Calculations with PBEsol in VASP determine which biaxial strain in the (0001) plane brings the volume per atom of Si2GeC2 (R3m) to 12.366 Å³, within 0.020 Å³. Only the settings -0.8, 0, +0.8 and +1.6 % are accessible to the calculations.

The first run, at −0.8 %, gives 12.206 Å³. +0.8 % is chosen next because the value so far is too low and stretching a crystal usually gives it more volume. It gives 12.518 Å³.

By a linear estimate through the last two points, the target lies at about +0.02 %. The next run uses 0 % and yields 12.371 Å³. The result matches 12.366 Å³ within the tolerance. The search ends here.